For ScInO3 (R3c), which share of Sc replaced by Y gives a lattice parameter c of 14.90 Å within 0.02 Å? Calculations with PBE in Quantum ESPRESSO answer this. The calculations cover 0, 25, 50, 75 and 100 %. No other settings are available.

At 100 %, the first calculation gives 14.96 Å.

Run one was made at an extreme setting and came out too high. That leaves settings on one side only. 75 % is next, with a result of 14.91 Å.

This falls within the tolerance, and the search is done.